## Screening of crystals of space group Cm by minimum direct gap

Task: among 17 crystals of space group Cm, find one with a minimum direct gap of 1.00 eV ± 0.04 eV. Candidates are calculated one by one with PBE+D3(BJ) in VASP 6.6.1.

Values of mean nearest-neighbour distance for the candidates are known from earlier calculations and are given in the following table.

```
candidate      mean nearest-neighbour distance (Å)
Ga2InBN4                                      1.78
ZrHf3SeS7                                     2.55
Mo3TeSe4S                                     2.50
Bi2Sb2Te2SeS3                                 2.71
Ga3In5Te3Se5                                  2.62
GaInTeSe                                      2.62
Mo3Se5S                                       2.47
Ga3TeSe2                                      2.49
HfPtSe3S                                      2.51
MgCdBr2Cl2                                    2.60
GaIn3S4                                       2.46
In2Sb2Te3Se3                                  2.83
AlGaIn2Se6                                    2.50
Bi4TeSe4O                                     2.74
MgSn3O4                                       2.10
Pt2SnSe3S3                                    2.45
Mo2TeS3                                       2.45
```

The selection was guided by earlier results for crystals of space group Cm, according to which those with a larger mean nearest-neighbour distance mostly have a smaller minimum direct gap.

The first candidate is Bi4TeSe4O. Its minimum direct gap comes out as 0.32 eV. This is too low, so a crystal with a smaller mean nearest-neighbour distance is taken next: HfPtSe3S, with 2.51 Å. It gives 0.98 eV. Result accepted: HfPtSe3S, with 0.98 eV against a target of 1.00 eV, after two runs in all.